We sought the pressure at which the volume per atom of GaInCu2O4 (C2/m) reaches 12.55 Å³, within 0.05 Å³, using MACE-MPA-0 calculations in MACE 0.3.16. Within this study, runs can be made at 0, 2.5, 5 and 7.5 GPa and at no other setting.

We started at 0 GPa, which gives 12.91 Å³.

At this stage the result was too high. It is known that pressure lowers the volume per atom, so 2.5 GPa was chosen next, giving 12.66 Å³.

That step was correct in direction but too short. At 7.5 GPa, further on, the result is 12.22 Å³.

Bracketed between 2.5 GPa and 7.5 GPa, the target was approached with a run at 5 GPa, which gives 12.43 Å³.

No setting reached the target of 12.55 Å³. The neighbouring settings 2.5 GPa and 5 GPa bracket it, but neither result lies within the tolerance. The closest is 2.5 GPa, with 12.66 Å³, and linear interpolation between the two results places the target at about 3.7 GPa.